# Searching films that contain oxygen for a target ionisation energy

Which of 12 films that contain oxygen has an ionisation energy of 3.479 eV, within 0.200 eV? We calculate the ionisation energy candidate by candidate with PBEsol in VASP. We take the mean nearest-neighbour distance of each candidate from earlier calculations and collect it in the table below.

```json
[
  {"candidate": "Al2CO(11-20)", "crystal structure": "P-6m2", "film": "5.2 Å", "mean nearest-neighbour distance (Å)": 1.93},
  {"candidate": "BeO(10-10)", "crystal structure": "wurtzite", "film": "11.7 Å", "mean nearest-neighbour distance (Å)": 1.60},
  {"candidate": "GaInO3(100)", "crystal structure": "C2/m", "film": "12.7 Å", "mean nearest-neighbour distance (Å)": 1.91},
  {"candidate": "ZrGeO4(010)", "crystal structure": "P2_1/c", "film": "4.7 Å", "mean nearest-neighbour distance (Å)": 1.86},
  {"candidate": "Ba3In2O6(101)", "crystal structure": "I4/mmm", "film": "4.1 Å", "mean nearest-neighbour distance (Å)": 2.23},
  {"candidate": "MgZn2O3(010)", "crystal structure": "Imm2", "film": "14.5 Å", "mean nearest-neighbour distance (Å)": 1.94},
  {"candidate": "Al2SiGeO7(010)", "crystal structure": "Cm", "film": "7.8 Å", "mean nearest-neighbour distance (Å)": 1.72},
  {"candidate": "Si2N2O(110)", "crystal structure": "–", "film": "9 Å, N at the surface", "mean nearest-neighbour distance (Å)": 1.66},
  {"candidate": "SrMg2CO(11-20)", "crystal structure": "P3m1", "film": "3.7 Å", "mean nearest-neighbour distance (Å)": 2.13},
  {"candidate": "ZnSi2SnO6(001)", "crystal structure": "C2/c", "film": "10.2 Å", "mean nearest-neighbour distance (Å)": 1.70},
  {"candidate": "Hf2WO6(010)", "crystal structure": "–", "film": "8 Å, W at the surface", "mean nearest-neighbour distance (Å)": 1.95},
  {"candidate": "Al2O3(001)", "crystal structure": "C2/m", "film": "10.9 Å", "mean nearest-neighbour distance (Å)": 1.77}
]
```

Among films that contain oxygen, a larger mean nearest-neighbour distance has mostly gone together with a lower ionisation energy in earlier results, and the search makes use of this.

For SrMg2CO(11-20), the first candidate, we obtain an ionisation energy of 3.006 eV. To raise the result, we pick MgZn2O3(010), whose mean nearest-neighbour distance is smaller at 1.94 Å. The calculation gives 6.194 eV. The result lies above the target. We move to a larger mean nearest-neighbour distance and choose Hf2WO6(010) (1.95 Å), which yields 5.511 eV. The search ends here without a match. The results so far and the search rule place the wanted mean nearest-neighbour distance between 1.95 Å and 2.13 Å, but none of the untried candidates falls in that range. The closest value comes from SrMg2CO(11-20), at 3.006 eV.